We looked for the biaxial strain in the (001) plane that brings the Drude plasma energy of AlRu (CsCl type) to 8.25 eV, with a tolerance of 0.01 eV, using r2SCAN in the unnamed plane-wave code. Only the settings -3, -2, -1 and 0 % were possible for the runs.

The first run, at 0 %, gives 8.00 eV. The value from the first run, at the extreme setting, was too low. With only one direction left to go, we moved on to -2 %. This run gave 8.19 eV. Drawing a straight line through the last two results puts the target near -2.6 %, so we ran the closest available setting, -3 %, and got 8.25 eV. This meets the target of 8.25 eV within the tolerance, which ends the search.

Here are all of the runs from this section, listed in the order they were carried out.

```
strain (%)  Drude plasma energy (eV)
0                               8.00
-2                              8.19
-3                              8.25
```